Target: a maximum zone-centre phonon frequency without LO shift of 703.02 cm⁻¹, within 30.00 cm⁻¹, among 14 crystals of four elements. Each candidate is calculated in turn with MACE-MPA-0+D3(BJ) in MACE 0.3.16. Below are the candidates with their bulk modulus, obtained in earlier calculations.

\begin{tabular}{lrr}
\hline
candidate & structure & bulk modulus (GPa) \\
\hline
ZrTiP2Cl2 & Pm & 25.20 \\
Zn3Cd2HgSe6 & P3m1 & 54.42 \\
K2LaScTe4 & C2/m & 28.37 \\
SrSc2TiO6 & Imm2 & 117.76 \\
La2TiBiO6 & R3 & 88.50 \\
GaInAsN & Cm & 61.21 \\
GePbCO & P3m1 & 100.01 \\
Zn3BeCd4S8 & Pm & 66.37 \\
ScAlGa2N4 & P-42m & 168.94 \\
In7BAs2P6 & Pm & 71.01 \\
HfAl2PbO6 & P4/mmm & 177.61 \\
MgZn2CdSe4 & Pm & 53.50 \\
Sr2ZrHfO6 & C2/m & 159.30 \\
Al2CdSiO6 & P-3m1 & 115.00 \\
\hline
\end{tabular}

Among crystals of four elements, a higher bulk modulus has mostly gone with a higher maximum zone-centre phonon frequency without LO shift in earlier results, and the search uses this as a guide.

A first calculation for GePbCO returns 502.47 cm⁻¹. That is too low, so a crystal with a higher bulk modulus is next: Sr2ZrHfO6, with a bulk modulus of 159.30 GPa. It gives 781.22 cm⁻¹. Next, SrSc2TiO6, picked for its lower bulk modulus of 117.76 GPa because the last value was too high. It returns 704.96 cm⁻¹. The crystal meets the requirement, so no further candidates are checked. Total: three runs.